**Finding the biaxial strain in the (010) plane that gives Nb2WMoSe8 (Pmm2) a set in-plane stress**

VASP calculations with rev-vdW-DF2 guide the search. The target is an in-plane stress of -1.003 GPa for Nb2WMoSe8 (Pmm2), within 0.200 GPa. We vary the biaxial strain in the (010) plane. We can run the calculation only at -1, -0.5, +0.5 and +1 %.

At +0.5 % the calculation gives 0.980 GPa.

Our current result is too high. Because more stretching needs more tensile stress, we choose -0.5 % next. That run gives -1.022 GPa. This meets the target of -1.003 GPa. The search ends.